Which of 11 crystals that contain tellurium has a mean nearest-neighbour distance of 2.98 Å, within 0.02 Å? To answer this, we calculate the mean nearest-neighbour distance of one candidate after another with PBE+D4 in CP2K 2026.2.

Each candidate's mean atomic mass is known already, and the table below lists it.

```
candidate,structure,mean atomic mass (u)
Sb2TeSe2,R-3m,106
CdHgTeS,Pmm2,118
ZnCd3Te2SeS,Cm,96
Li2AuAsTe4,P-42m,100
As2Te2S,R3m,87
Bi2Sb2Te3Se3,R3m,128
Bi8Te9,R-3m,166
As2Te2O,R3m,84
MgCdTe2,R3m,98
As2Te2Se,R3m,97
In2TeSe,Cm,109
```

The choice is guided by a tendency seen in earlier results for crystals that contain tellurium: a higher mean atomic mass mostly goes with a larger mean nearest-neighbour distance. The first candidate is In2TeSe. Its mean nearest-neighbour distance comes out as 2.74 Å. Since the value is too low, the next candidate should have a higher mean atomic mass. We choose Bi2Sb2Te3Se3 (128 u), which gives 2.99 Å. This crystal is therefore the one sought, and the search ends here.